### Which of the crystals that contain nitrogen has the wanted density

You want to know which of 12 crystals that contain nitrogen comes to a density of 9.1 g/cm³, give or take 0.3 g/cm³. I work through them one at a time with optB88-vdW in CP2K. For each candidate, the mean atomic mass is already known. The table gives it.

| candidate | mean atomic mass (u) |
|---|---|
| Al2PN (R3m) | 24.7 |
| CdCN2 (R-3m) | 38.1 |
| HfBrN (Pmmn) | 90.8 |
| CdSiN2 (P3m1) | 42.1 |
| Hf3Ti2NbN6 (C2/m) | 67.3 |
| MoN (rock salt) | 55.0 |
| ZrN (rock salt) | 52.6 |
| ZnCd2C3N6 (C2/m) | 34.2 |
| GaBN2 (P3m1) | 27.1 |
| ZrWN2 (R-3m) | 75.8 |
| SrGeN2 (P4/nmm) | 47.1 |
| GaBPN (P-6m2) | 31.4 |

I let earlier results for crystals that contain nitrogen guide the choice. In those, the density is mostly higher where the mean atomic mass is higher.

1. I start with Al2PN, which gives 2.7 g/cm³.
2. That is too low, so I take a crystal with a higher mean atomic mass next: ZrWN2, whose mean atomic mass is 75.8 u. It gives 11.4 g/cm³.
3. A straight line through the last two results puts the target at a mean atomic mass of about 62.3 u. Of the crystals left, Hf3Ti2NbN6 comes nearest (67.3 u), and it gives 10.3 g/cm³.
4. From the last two results, a straight line gives about 58.0 u for the mean atomic mass. I take MoN (55.0 u), the nearest candidate left, and get 8.9 g/cm³.

It falls within the tolerance, so this crystal is the one, found after four runs.